Choosing one of the crystals of space group P-6m2 by its maximum zone-centre phonon frequency without LO shift

The question here was which of the 10 crystals of space group P-6m2 reaches a maximum zone-centre phonon frequency without LO shift of 230.28 cm⁻¹ to within 20.00 cm⁻¹. I used PET-OMat-S in UPET and calculated the candidates one after the other. Before calculating anything, I listed the known mean atomic mass of every candidate.

| candidate | mean atomic mass (u) |
|---|---|
| In2AgAuSn2 | 128.7 |
| BaSrMn2O6 | 43.1 |
| Li2Y2MgSn | 55.8 |
| Sc2TaNbN4 | 52.5 |
| Mn3GaFe3Bi | 76.4 |
| Cr2BiSb | 108.7 |
| Ti2SiGe | 49.1 |
| Ti4AlSiC2 | 33.8 |
| Mg2PCl | 28.8 |
| MgZrCu2O4 | 38.3 |

Among crystals of space group P-6m2, a higher mean atomic mass mostly goes with a lower maximum zone-centre phonon frequency without LO shift, according to earlier results. This helped me decide which candidate to try. The search started with In2AgAuSn2, whose maximum zone-centre phonon frequency without LO shift turned out to be 123.23 cm⁻¹. The value was too low. I therefore picked Cr2BiSb, with a lower mean atomic mass of 108.7 u, and got 229.33 cm⁻¹. This crystal is the one I was looking for, so the search ended there.